**Search among crystals of space group I4/mmm for a wanted density of states near the Fermi level**

Among 15 crystals of space group I4/mmm, we looked for a crystal with a density of states near the Fermi level of 1.10 states/eV per atom, within 0.04 states/eV per atom. Each candidate was calculated separately with vdW-DF-C09 in SIESTA 5.4.2. The crystal structures had been relaxed beforehand with PBEsol. The table below gives the mean atomic mass of every candidate, which was known beforehand.

\begin{tabular}{lr}
\hline
candidate & mean atomic mass (u) \\
\hline
CoNi2Cu2 & 60.7 \\
MnGaNi2 & 60.5 \\
NbNi3 & 67.2 \\
MnFe4 & 55.7 \\
Fe4Ni & 56.4 \\
Ni3Ag4 & 86.8 \\
HfTi2CN2 & 52.4 \\
Ti2NbCN2 & 38.1 \\
Ni2Cu2Ru & 69.1 \\
Co4Ni3 & 58.8 \\
MnNi2Cu2 & 59.9 \\
Fe4Co & 56.5 \\
Ni3Cu4 & 61.5 \\
Ti2VCN2 & 31.1 \\
Ni3Ru4 & 82.9 \\
\hline
\end{tabular}

Previous results for crystals of space group I4/mmm pointed to a higher density of states near the Fermi level in those with a higher mean atomic mass, and this served as the guide for the search. First, Ni3Ru4 was calculated, giving a density of states near the Fermi level of 1.28 states/eV per atom. Because the last result was too high, Ni2Cu2Ru, with a lower mean atomic mass of 69.1 u, was calculated next and gave 1.33 states/eV per atom. Against expectation from the rule of thumb, the value for Ni2Cu2Ru moved away from the target, so other factors besides mean atomic mass played a part. The search was continued. With the result too high, we chose CoNi2Cu2, whose mean atomic mass of 60.7 u was lower. Its calculation gave 1.33 states/eV per atom. That was too high, so a crystal with a lower mean atomic mass came next: HfTi2CN2, whose mean atomic mass was 52.4 u. It gave 0.36 states/eV per atom. The last two results, joined by a straight line, suggested a mean atomic mass of about 58.7 u. The next run was therefore for Co4Ni3, at 58.8 u, and gave 1.11 states/eV per atom. With this result close enough to 1.10 states/eV per atom, the search among the crystals was complete.